Finding the strain along [010] under uniaxial stress that gives Si5GeN8 (Pm) the effective hole mass I want

The aim is to locate the strain along [010] under uniaxial stress for which the effective hole mass of Si5GeN8 (Pm) comes to 1.121 mₑ within 0.005 mₑ, using r2SCAN in VASP. Keep in mind that the available settings are limited to -1, 0, +1 and +2 %.

The search begins at +1 %, which gives 1.044 mₑ.

This falls short of the target, but one point alone does not tell the direction, so the next run is at −1 %. It gives 1.124 mₑ. That meets the target within the tolerance, so we can stop here.